To find the share of Ti replaced by V that gives Ti2N (rutile) a lattice parameter a of 4.9046 Å (within 0.0030 Å), I ran a series of r2SCAN calculations in the unnamed code. The set of settings is fixed at 0, 6.25, 12.5 and 25 %, and runs outside that set are not possible.

I started at 6.25 %, which gives 4.9195 Å. Since the result is too high and a single run cannot tell the direction, I checked 0 % as well. The result there is 4.9352 Å.

A straight line through the last two runs reaches the target at about 12.2 %. The nearest available setting is 12.5 %, which gives 4.9040 Å. That is within tolerance of the target, so the search stops here.